Goal: the share of Hf replaced by W where HfO2 (P2_1/c)'s volume per atom comes to 9.89 Å³, within 0.07 Å³. Calculations are done with PBEsol in SIESTA. Runs are possible only at 0, 25, 50, 75 and 100 %.

Start at 50 %. The result is 10.83 Å³. This is above the target. With only one run, the direction is unclear. So we also run at 100 %. The result is 9.91 Å³. This meets the target 9.89 Å³. No further runs are needed.